Among 10 crystals that contain silicon, we seek a density of 3.355 g/cm³, within 0.200 g/cm³. Each trial is one r2SCAN calculation in VASP.

For each candidate, the mean atomic mass is given:

```
candidate        structure  mean atomic mass (u)
SiGeC                 Ima2                  37.6
Sc2Si2O7             Fd-3m                  23.5
MgSiN2                 R3m                  20.1
YSc2AlSi4O14            C2                  24.6
CoNi2Pd3Si3           P3m1                  64.4
SiGe6O8              F-43m                  39.5
CoPtSi        half-Heusler                  94.0
SiO2                  Ama2                  20.0
CdAg2SiSe2S2            C2                  72.3
Si11Ge                C222                  31.8
```

Earlier results for crystals that contain silicon show mean atomic mass and density mostly rising together: a higher mean atomic mass, a higher density. The next candidate is chosen accordingly.

Candidate 1 is CoPtSi, which gives 11.467 g/cm³.

The result is above the target, so we move to a lower mean atomic mass and take SiO2, at 20.0 u. Result: 2.184 g/cm³.

A straight line through the last two results puts the target at a mean atomic mass of about 29.3 u. Of the crystals left, Si11Ge comes nearest (31.8 u), and it gives 3.409 g/cm³.

This crystal meets the tolerance and ends the search.